From a set of 11 crystals of space group P3m1 that contain sulfur, a crystal with a longitudinal speed of sound of 4.5 km/s, within 0.1 km/s, is to be found by successive Stillinger-Weber calculations with LAMMPS. For each candidate, the volume per atom obtained in earlier calculations is summarised in the table below.

| candidate | volume per atom (Å³) |
|---|---|
| Cd4Te2SeS | 29.931 |
| Zn4Te2SeS | 24.931 |
| Zn6TeSe4S | 23.423 |
| Zn3CdSe2S2 | 22.492 |
| Hg4Te2SeS | 29.913 |
| Hg6TeSe3S2 | 27.871 |
| CdHg4S5 | 25.074 |
| Zn3Hg3TeS5 | 23.753 |
| Zn2Cd2TeSe2S | 25.755 |
| Zn2CdTeS2 | 24.124 |
| Zn3Cd3TeS5 | 23.658 |

In previous results for crystals of space group P3m1 that contain sulfur, the volume per atom and the longitudinal speed of sound tend to move in opposite directions, so a larger volume per atom is taken to indicate a lower longitudinal speed of sound when candidates are selected.

The first candidate, Zn6TeSe4S, yields a longitudinal speed of sound of 4.9 km/s. The result lies above the target, and the next candidate is therefore Zn4Te2SeS, whose volume per atom is larger at 24.931 Å³. A value of 5.0 km/s is obtained. The value obtained for Zn4Te2SeS does not follow the expected trend, suggesting that factors other than volume per atom play a role. Further candidates are calculated. A larger volume per atom is sought next because the value is too high, and Zn2Cd2TeSe2S, with a volume per atom of 25.755 Å³, gives 4.5 km/s. This crystal is therefore the one sought, and the search was ended after three runs.